The band gap of AlIn2As2P (Cm) as a function of pressure

A series of LDA calculations in VASP 6.6.1 was undertaken to establish the pressure at which the band gap of AlIn2As2P (Cm) lies within 0.020 eV of 0.792 eV. Only the settings 0, 1.5, 3 and 4.5 GPa are open to calculation in the present work.

The initial run was made at 0 GPa and produced 0.657 eV. The starting setting was the most extreme one available. Its value fell short of the target. Settings on the far side do not exist, so the search moved the other way. With 3 GPa, the value is 0.895 eV. A straight line through the last two runs reaches the target at about 1.7 GPa. The nearest available setting is 1.5 GPa, which gave 0.780 eV. The result is within the tolerance, so no further runs are required.